This section determines, by LDA calculations in SIESTA 5.4.2, the pressure that brings the lattice parameter a of WMoS4 (P-6m2) to 3.1229 Å with a tolerance of 0.0006 Å. It should be borne in mind that the workflow permits runs at 0, 0.5, 1 and 1.5 GPa alone.

Starting at 1.5 GPa yields 3.1186 Å. It is known that pressure usually shortens the lattice parameters. With the present value too low, the search therefore moves to 1 GPa, which returns 3.1226 Å. The target is reached to within tolerance, and the search ends.